Calculations with PBE in SIESTA were used to determine the thickness of a film with (10-10) faces at which CdS (wurtzite) attains a band gap of 1.542 eV, within 0.030 eV. Only the settings 3.6, 7.2, 10.7 and 14.3 Å are accessible in the present set of runs.

A first calculation at 10.7 Å results in 1.625 eV.
Being too high, the result alone does not indicate the way to go, so we tried 14.3 Å next and obtained 1.524 eV.
The target is thus reached at 14.3 Å, with 1.524 eV, after two runs.